# Finding the biaxial strain in the (100) plane that gives Si4Ge2SnC3 (Imm2) a target strain normal to the plane

Which biaxial strain in the (100) plane gives Si4Ge2SnC3 (Imm2) a strain normal to the plane of −0.255 %, within 0.030 %? We address this with rev-vdW-DF2 calculations in VASP. Calculations are available only at -1, -0.5, +0.5 and +1 %.

At +0.5 %, the first calculation yields −0.186 %. The result to date is too high. The next step follows from the fact that a crystal that is stretched in a plane usually gets thinner across it. Setting +1 % gives −0.358 %. The closest result, −0.186 %, comes from +0.5 %. It still lies outside the tolerance. The target of −0.255 % lies between the results of the neighbouring settings +0.5 % and +1 %. A linear interpolation between them gives about +0.70 %. No setting therefore satisfies the target.